Al6CuRu2 (C2/m): pressure required for a given density

For Al6CuRu2 (C2/m), the density is to be brought to 5.71 g/cm³, within 0.02 g/cm³, by choice of pressure. Each run is a calculation with optB88-vdW in CP2K. The set of settings for which results can be obtained is limited to 0, 2.5, 5 and 10 GPa.

First run: 0 GPa, result 5.52 g/cm³. The last result is too low, and pressure raises the density. Accordingly, 2.5 GPa is tried next. It yields 5.63 g/cm³.

From the last two runs, a straight line puts the target near 4.3 GPa. Taking the closest setting, 5 GPa, gives 5.72 g/cm³. The deviation from the target 5.71 g/cm³ is within the tolerance. The search ends here.